### Selection from crystals that contain oxygen by density of states near the Fermi level

The search covers 10 crystals that contain oxygen, with a target density of states near the Fermi level of 0.30 states/eV per atom and a tolerance of 0.01 states/eV per atom. The density of states near the Fermi level of one candidate at a time is calculated with revTPSS in VASP. The calculations used structures previously relaxed with LDA.

The table below gives the known mean atomic mass of each candidate.

| candidate | structure | mean atomic mass (u) |
|---|---|---|
| SrNbSeO2 | P4/mmm | 58.3 |
| WSiO4 | Cmmm | 46.0 |
| NiHgPd2O4 | C2/m | 67.0 |
| CoHgPd2O4 | C2/m | 67.0 |
| IrWO4 | Cmmm | 73.3 |
| CdCuSn2O4 | Pm | 59.7 |
| TiNbPb2O6 | P4/mmm | 65.1 |
| GaAgTeO | R3m | 80.3 |
| GaAgSO | R3m | 56.4 |
| GaAgSeO | R3m | 68.1 |

In earlier results for crystals that contain oxygen, the density of states near the Fermi level is mostly higher when the mean atomic mass is higher. This relation is used to select the next candidate.

The first candidate is IrWO4, with a calculated density of states near the Fermi level of 0.26 states/eV per atom. Too low. Moving to a higher mean atomic mass, the next candidate is GaAgTeO (80.3 u), with a result of 0.31 states/eV per atom. The search ends here, since this crystal meets the target within the tolerance.